Which of 11 crystals of space group P4/mmm that contain rhenium has a density of states near the Fermi level of 1.02 states/eV per atom, within 0.03 states/eV per atom? The density of states near the Fermi level is calculated with r2SCAN in VASP 6.6.1, one candidate at a time.

Here are the mean nearest-neighbour distances of all candidates, taken from earlier calculations.

```
candidate,mean nearest-neighbour distance (Å)
Cr3Re,2.5140
GaHgRe2,2.6641
CrReO6,1.8418
AlAgRe2,2.6449
Na4ReSN2,2.3213
Re5Mo3,2.6966
V3Re,2.5987
InAgRe2,2.7356
ReMo3,2.7184
ZnAgRe2,2.6108
ReMoO6,1.8779
```

Earlier results for crystals of space group P4/mmm that contain rhenium show that those with a larger mean nearest-neighbour distance mostly have a higher density of states near the Fermi level. This guides the choice of the next candidate.

The search begins with Na4ReSN2, whose density of states near the Fermi level is 0.18 states/eV per atom. The value falls short, so the next choice is ReMo3, with a larger mean nearest-neighbour distance of 2.7184 Å. It comes out at 0.80 states/eV per atom. That is below the target, so the next candidate has a larger mean nearest-neighbour distance: InAgRe2, at 2.7356 Å. It gives 1.01 states/eV per atom. Since this lies within the tolerance, the search ends with this crystal.